The search concerns 10 crystals that contain cadmium, and the goal is a formation energy of -0.626 eV/atom, within 0.040 eV/atom. With MACE-MPA-0 in MACE, the candidates are calculated one at a time.

As a starting point, the mean nearest-neighbour distance of each candidate is taken from earlier calculations and shown in the table.

| candidate | structure | mean nearest-neighbour distance (Å) |
|---|---|---|
| GaInCdS4 | P222 | 2.382 |
| Al4CdCo | Pmma | 2.469 |
| CdPbSeS | P3m1 | 2.724 |
| Zn3CdTe2SeS | Pmm2 | 2.527 |
| Cd8SeS7 | P3m1 | 2.584 |
| Mg2ZnCd2CuO6 | Cm | 2.022 |
| CdPbTeSe | R3m | 3.013 |
| Ga2CdSnO6 | P-6m2 | 2.042 |
| Cd2AsBr | R-3m | 2.875 |
| Al4Cd2S7O | R3m | 2.317 |

Previous results for crystals that contain cadmium indicate that a larger mean nearest-neighbour distance mostly comes with a higher formation energy. Candidates are chosen with this in mind. We begin with Al4Cd2S7O, which gives -1.070 eV/atom. Since the value falls short of the target, the search moves to Cd8SeS7, whose mean nearest-neighbour distance of 2.584 Å is larger. Its result is -0.644 eV/atom. This meets the target: Cd8SeS7 gives -0.644 eV/atom, after two runs in total.